Goal: a mean nearest-neighbour distance of 2.65 Å for Mn3Co3Sn2 (P-4m2), within 0.01 Å, by adjusting the biaxial strain in the (001) plane. All runs use MACE-MPA-0 in MACE 0.3.16. In this workflow I am limited to the settings -2.4, -1.6, -0.8 and 0 %.

The run at 0 % comes first and gives 2.67 Å. So far the result has been too high. Stretching a crystal usually moves its atoms apart, which is why I chose -1.6 % for the next run. The result was 2.63 Å. A linear estimate from the last two runs puts the target near -0.80 %, so I run at -0.8 %, the closest setting available. It gives 2.65 Å. That is within the tolerance, so the search stops here.

I collect all of the runs in the following table, in the order in which they were made.

| strain (%) | mean nearest-neighbour distance (Å) |
|---|---|
| 0 | 2.67 |
| -1.6 | 2.63 |
| -0.8 | 2.65 |